Using MACE 0.3.16 with MACE-MPA-0, 12 films that contain indium are screened one at a time for a surface energy of 0.54 J/m², within 0.03 J/m². The table below lists the mean nearest-neighbour distance of each candidate, taken from earlier calculations.

```
candidate           crystal structure    film  mean nearest-neighbour distance (Å)
In6PN5(10-10)                    P31m  10.9 Å                                2.171
InGaZnO4(11-20)                   R3m   6.6 Å                                1.967
In2SbAs(11-20)                    R3m   9.1 Å                                2.704
AlInAsP(11-20)                    R3m   6.2 Å                                2.432
Al3In2P5(11-20)                   R3m   4.0 Å                                2.369
In5Sb3AsP(11-20)                  R3m   6.7 Å                                2.688
GaIn2Te3(100)                    Immm   4.3 Å                                2.903
ScInO3(001)                      C2/m  13.1 Å                                2.103
Ga2In3As2P3(11-20)                R3m   8.2 Å                                2.486
Sc4GaIn(11-20)                  P-6m2   7.4 Å                                2.950
AlIn2Sb2As(010)                  Imm2   6.6 Å                                2.658
AlGaInAs3(11-20)                 P3m1   4.2 Å                                2.468
```

Guided by earlier results for films that contain indium, where a larger mean nearest-neighbour distance mostly came with a lower surface energy, the search picks candidates accordingly.

Run 1: AlIn2Sb2As(010), with 0.39 J/m². The value is below target. A smaller mean nearest-neighbour distance should help, so Ga2In3As2P3(11-20) (mean nearest-neighbour distance 2.486 Å) was run next and gives 0.50 J/m². The next choice follows a straight line through the last two results, which reaches the target at a mean nearest-neighbour distance near 2.423 Å. Nearest remaining is AlInAsP(11-20) (2.432 Å), with 0.54 J/m². Target of 0.54 J/m² met. This crystal is the one the search was after.